**Search among films with (100) faces for a target ionisation energy**

The aim is to identify which of 9 films with (100) faces has an ionisation energy of 5.353 eV within 0.080 eV. Candidates are calculated one after another with PBE+D3(BJ) in CP2K. Relaxed structures from PBE served as input for the calculations reported here. The following table lists the band gap of every candidate, as known from earlier calculations.

<table>
<tr><th>candidate</th><th>crystal structure</th><th>film</th><th>band gap (eV)</th></tr>
<tr><td>Bi2Se3(100)</td><td>Pnma</td><td>11.7 Å</td><td>1.01</td></tr>
<tr><td>Cs2TeC2SN2(100)</td><td>–</td><td>8 Å, Te at the surface</td><td>3.57</td></tr>
<tr><td>LaCuSO(100)</td><td>P4/nmm</td><td>6.0 Å</td><td>0.96</td></tr>
<tr><td>Cu2GeSe3(100)</td><td>Imm2</td><td>4.0 Å</td><td>0.65</td></tr>
<tr><td>CsLiTeO4(100)</td><td>I-4</td><td>6.0 Å</td><td>3.10</td></tr>
<tr><td>BaCdSbF(100)</td><td>P4/nmm</td><td>9.3 Å</td><td>0.80</td></tr>
<tr><td>ZnGeN2(100)</td><td>Pna2_1</td><td>5.5 Å</td><td>1.48</td></tr>
<tr><td>AlGa2SbAs2(100)</td><td>I-4m2</td><td>8.4 Å</td><td>0.80</td></tr>
<tr><td>SnSiO4(100)</td><td>P2_1</td><td>13.9 Å</td><td>2.60</td></tr>
</table>

Candidates are selected using a trend found in earlier results for films with (100) faces: those with a larger band gap mostly have a higher ionisation energy.

As the first candidate, LaCuSO(100) is calculated, and its ionisation energy comes out as 3.625 eV.

This result is below the target, so a crystal with a larger band gap is taken next: CsLiTeO4(100), whose band gap is 3.10 eV. It gives 5.713 eV.

From the last two results, a linear estimate points to a band gap of roughly 2.73 eV. Among those left, SnSiO4(100) is closest with 2.60 eV. It returns 8.053 eV.

Contrary to expectation, SnSiO4(100) gives a value further from the target. This indicates that the band gap is not all that counts, and further candidates are considered. A smaller band gap is sought in the next candidate because the last result lies above the target. This leads to Bi2Se3(100), with 1.01 eV, which gives 5.362 eV.

This crystal is therefore accepted as the one looked for, and the search is concluded.